### A search among crystals that contain hafnium for a given volume per atom

We searched among 9 crystals that contain hafnium for one with a volume per atom of 9.6 Å³, within 0.3 Å³, calculating the volume per atom with PET-OMAD-S in UPET 0.3.1 for one candidate at a time.

The table below gives the known mean atomic mass for every candidate.

<table>
<tr><th>candidate</th><th>mean atomic mass (u)</th></tr>
<tr><td>Hf2TlC (P6_3/mmc)</td><td>143.3</td></tr>
<tr><td>HfNi2 (cubic Laves)</td><td>98.6</td></tr>
<tr><td>ZrHfO4 (P4/nbm)</td><td>55.6</td></tr>
<tr><td>Hf4Ta5VSi6 (P3)</td><td>114.9</td></tr>
<tr><td>HfTi2Ta2Si5 (R3m)</td><td>77.7</td></tr>
<tr><td>HfTiB4 (Immm)</td><td>44.9</td></tr>
<tr><td>Hf3C2 (P6_3/mmc)</td><td>111.9</td></tr>
<tr><td>Zr2HfTiN4 (Imma)</td><td>58.1</td></tr>
<tr><td>HfV3C4 (Pm-3m)</td><td>47.4</td></tr>
</table>

Among crystals that contain hafnium, earlier results indicate that a higher mean atomic mass is mostly accompanied by a larger volume per atom. This relation was used to select the next candidate. The first candidate, Zr2HfTiN4, gives a volume per atom of 11.1 Å³. As the value lies above the target, the search continued with HfTiB4, which has a lower mean atomic mass of 44.9 u and gives 9.1 Å³. Going by a linear estimate through the last two results, the target lies at a mean atomic mass near 48.2 u. Among the remaining crystals, HfV3C4 is closest with 47.4 u, and it gives 9.7 Å³. Its value matches the target of 9.6 Å³ within the tolerance, so this is the crystal that was sought.